Among 10 crystals of space group C2, a crystal with a minimum direct gap of 2.48 eV, within 0.09 eV, was sought. Candidates were calculated one after another using PBEsol+D3(BJ) in GPAW. These calculations started from structures that had already been relaxed with PBE. The table below gives the known mean atomic mass of each candidate.

\begin{tabular}{lr}
\hline
candidate & mean atomic mass (u) \\
\hline
Al2In2SbAs2P & 73.27 \\
Ga4P3F3 & 42.88 \\
SnSiO4 & 35.13 \\
Mg2Cd2P2BrCl & 56.34 \\
SiGeO4 & 27.45 \\
Au2BiAsO8 & 67.15 \\
Au2SbAsO8 & 59.88 \\
SiSn2CO8 & 33.79 \\
Ga4N3F3 & 37.79 \\
Au2AsPO8 & 52.32 \\
\hline
\end{tabular}

Candidates were picked using a trend seen in earlier results for crystals of space group C2, where those with a higher mean atomic mass mostly showed a smaller minimum direct gap.

The first candidate was Ga4P3F3, with a minimum direct gap of 0.72 eV.

To bring the value up toward the target, SiSn2CO8 was taken next for its lower mean atomic mass of 33.79 u. The result was 2.43 eV.

This crystal was within the tolerance of the target, and the search ended after two runs.